This section looks for an elastic constant C11 of 296 GPa among 15 crystals that contain lanthanum, with a tolerance of 9 GPa. Calculations use MACE-MPA-0 in MACE and are done one by one.

The mean nearest-neighbour distance of each candidate is known from earlier calculations:

<table>
<tr><th>candidate</th><th>mean nearest-neighbour distance (Å)</th></tr>
<tr><td>La2MoSbTe2 (P-4m2)</td><td>3.1093</td></tr>
<tr><td>KLaTi2O6 (Fm-3m)</td><td>2.1247</td></tr>
<tr><td>LaInRh2Sb (I4mm)</td><td>2.7643</td></tr>
<tr><td>La2YScO6 (P3m1)</td><td>2.2988</td></tr>
<tr><td>LaCeTeO2 (I4mm)</td><td>2.5962</td></tr>
<tr><td>La5ScO9 (R3)</td><td>2.2732</td></tr>
<tr><td>LaLuBiAs (R3m)</td><td>3.0171</td></tr>
<tr><td>LaZn (CsCl type)</td><td>3.2592</td></tr>
<tr><td>La2YGaO6 (R-3)</td><td>2.1208</td></tr>
<tr><td>La4Zr3O12 (R-3)</td><td>2.1687</td></tr>
<tr><td>KLaZrO4 (P4/nmm)</td><td>2.1945</td></tr>
<tr><td>Sr2LaRuO6 (R-3)</td><td>2.1373</td></tr>
<tr><td>La2Al8Fe (P4/mmm)</td><td>2.8167</td></tr>
<tr><td>LaAlPt2Si (P4/nmm)</td><td>2.6607</td></tr>
<tr><td>La2MgGeO6 (P4/mmm)</td><td>2.0573</td></tr>
</table>

The choice is guided by earlier results for crystals that contain lanthanum. In these, the elastic constant C11 is mostly lower where the mean nearest-neighbour distance is larger.

First candidate: La2MoSbTe2. Result: 69 GPa.

This is too low. A crystal with a smaller mean nearest-neighbour distance is next: La2MgGeO6, with 2.0573 Å. It gives 298 GPa.

This crystal matches the target. No further candidates are needed.